## Matching a wanted bulk modulus within crystals of space group Fmmm that contain platinum

Among 8 crystals of space group Fmmm that contain platinum, the workflow searches for one with a bulk modulus of 204 GPa within 5 GPa. The bulk modulus is obtained from MACE-MPA-0 calculations in MACE, one candidate at a time.

The following table gives the formation energy of the candidates, as obtained in earlier calculations.

| candidate | formation energy (eV/atom) |
|---|---|
| Cs2Pd2PtSe4 | -0.763 |
| FeNi8Pt7 | -0.107 |
| Fe2Co3Pt3 | -0.134 |
| Al2Co3Pt3 | -0.475 |
| Ga2Pd3Pt3 | -0.462 |
| Cr2Pd3Pt3 | -0.193 |
| Pd3PtS4 | -0.425 |
| PdPt3S4 | -0.433 |

Earlier results for crystals of space group Fmmm that contain platinum show that those with a higher formation energy mostly have a higher bulk modulus. The next candidate is chosen with this in mind.

1. Starting with PdPt3S4, the calculated bulk modulus is 112 GPa.
2. To bring the value up, the next candidate should have a higher formation energy. The choice is Cr2Pd3Pt3, at -0.193 eV/atom, which gives 202 GPa.

This value matches 204 GPa within the tolerance, so this crystal is the one that was looked for.